# Search over pressure for a chosen density of NiCu2Pt (C2/m)

For NiCu2Pt (C2/m), the pressure is varied until the density reaches 12.68 g/cm³ within 0.01 g/cm³. Each run is a PET-OMat-S calculation in UPET 0.3.1. The data set covers 0, 1.5, 3 and 4.5 GPa and no intermediate settings.

The search opens with a run at 0 GPa, which gives 12.58 g/cm³. The value so far is too low. Since pressure raises the density, the next run uses 3 GPa, which gives 12.78 g/cm³. Drawing a straight line through the last two results puts the target near 1.5 GPa. The closest setting on offer, 1.5 GPa, gives 12.68 g/cm³. This is within the tolerance, so the search ends here.